For Zn3TlAs2P (P-6m2), which biaxial strain in the (0001) plane gives a density of 6.10 g/cm³? Within 0.01 g/cm³ is close enough. Calculations with optB88-vdW in CP2K will tell. Calculations can be run at -1, -0.5, 0, +0.5 and +1 %, and at no other setting.

The first run is at 0 %. It gives 6.01 g/cm³. So far the value is too low. Since stretching a crystal usually lowers its density, the search moves to -0.5 %. The result is 6.06 g/cm³. A linear estimate from the last two points puts the target near -0.90 %. We run at -1 %, the closest setting on offer, and get 6.10 g/cm³. That is close enough to 6.10 g/cm³. The search stops after three runs.